Which of these 11 crystals of the NiAs type has a mean nearest-neighbour distance of 2.127 Å, within 0.020 Å? To find out, I calculate the mean nearest-neighbour distance for one candidate at a time with revTPSS in VASP 6.6.1.

We already know the mean atomic mass of all the candidates. They are listed here:

| candidate | mean atomic mass (u) |
|---|---|
| SiGe | 50 |
| CdSe | 96 |
| GaN | 42 |
| CrSb | 87 |
| GaAs | 72 |
| MoSb | 109 |
| WSb | 153 |
| PbTe | 167 |
| AgSn | 113 |
| AlAs | 51 |
| CrS | 42 |

The choice was guided by earlier results for crystals of the NiAs type, where those with a higher mean atomic mass mostly had a larger mean nearest-neighbour distance. Starting with AgSn, the result was 2.804 Å. Too high, so the search moved to a lower mean atomic mass. The next candidate, GaN with 42 u, gave 2.133 Å. Since that is close enough to 2.127 Å, this crystal is the one the search was meant to find, and the search ends after two runs.